## Selecting from crystals that contain copper by formation energy

The aim is to find, among 13 crystals that contain copper, a crystal whose formation energy is -0.133 eV/atom within 0.030 eV/atom. Each candidate is calculated in turn with PBEsol in VASP 6.6.1. Earlier calculations supply the mean nearest-neighbour distance for all candidates, which are listed here.

| candidate | mean nearest-neighbour distance (Å) |
|---|---|
| KVCu3S4 (P-43m) | 2.31 |
| Cu2PbO2 (I4_1/amd) | 1.96 |
| Pr2CuO4 (I4/mmm) | 2.16 |
| NiCuPtMo9 (P4mm) | 2.71 |
| LuCuSbI (P3m1) | 2.63 |
| CuAu2Sn (P4mm) | 2.65 |
| Cu2AgSn2 (P3m1) | 2.63 |
| AlCuPtRu2 (I4mm) | 2.55 |
| ZnCuO2 (Pmma) | 1.95 |
| CuHg2P (Cmcm) | 2.49 |
| Cu3AgAs4S4 (Pm) | 2.28 |
| MnInNiCu (P4/mmm) | 2.60 |
| CoNi2Cu3Sn2 (Pm) | 2.57 |

Earlier results for crystals that contain copper link mean nearest-neighbour distance and formation energy: where the mean nearest-neighbour distance is larger, the formation energy is mostly higher. This rule guides the search.

The search starts with ZnCuO2, which gives -0.748 eV/atom. Too low, so the search moves to a larger mean nearest-neighbour distance. Cu3AgAs4S4, at 2.28 Å, gives -0.150 eV/atom. This crystal meets the target within the tolerance, which ends the search.